### Search over biaxial strain in the (0001) plane for a target strain normal to the plane in In4Se3S (P3m1)

For In4Se3S (P3m1), the goal is a strain normal to the plane of −0.58 % within 0.10 %, and the biaxial strain in the (0001) plane that gives it is sought through SevenNet-0+D3(BJ) calculations in SevenNet 0.13.0. Only the settings -2, -1, +1 and +2 % were available for the runs.

Starting at +2 %, the calculation gives −1.18 %. So far the result is too low, and because a crystal that is stretched in a plane usually gets thinner across it, the search moves to +1 %. There the calculation gives −0.60 %. This is within the tolerance, and the search ends after two runs.